The aim is to locate the biaxial strain in the (0001) plane for which the density of ZnCdSeS (P3m1) comes to 4.769 g/cm³ within 0.009 g/cm³, using PBE in VASP 6.6.1. The calculations can only be done at -1, 0, +1 and +2 %, not at values in between.

The first run, at 0 %, gives 4.827 g/cm³. Because stretching a crystal usually lowers its density, a result that is too high points toward +1 %. Running that setting gives 4.765 g/cm³. That falls within the tolerance, so no further runs are needed.